At which strain along [010] under uniaxial stress does Al5NiCu2Rh2 (C2/m) reach a transverse strain of 0.22 %, within 0.04 %? This is answered with RPBE calculations in SIESTA. Only the settings -1.6, -0.8, +0.8 and +1.6 % are available for calculation.

The search starts at -1.6 %, which gives 0.44 %.

The search has so far given a value that is too high. We used the fact that a crystal that is stretched in one direction usually shrinks across it to choose the next setting. That setting is -0.8 %. The result is 0.22 %. This is within the tolerance. The search is complete.